On the biaxial strain in the (0001) plane required for a given volume per atom of Na2TaNbO6 (R3)

The aim is to find the biaxial strain in the (0001) plane at which the volume per atom of Na2TaNbO6 (R3) equals 12.30 Å³, within a tolerance of 0.04 Å³. The calculations use SevenNet-0+D3(BJ) in SevenNet. The set of settings at which calculations were possible is limited to -3, -1.5, 0, +1.5 and +3 %.

Calculated at 0 %, the value is 12.08 Å³.

The value obtained so far is too low. Since stretching a crystal usually gives it more volume, the next run uses +3 %, which gives 12.55 Å³.

Drawing a straight line through the two most recent results suggests about +1.4 %. The run is therefore made at +1.5 %, the nearest available setting, and yields 12.30 Å³.

This value meets the target of 12.30 Å³ within the tolerance, so no further runs are required.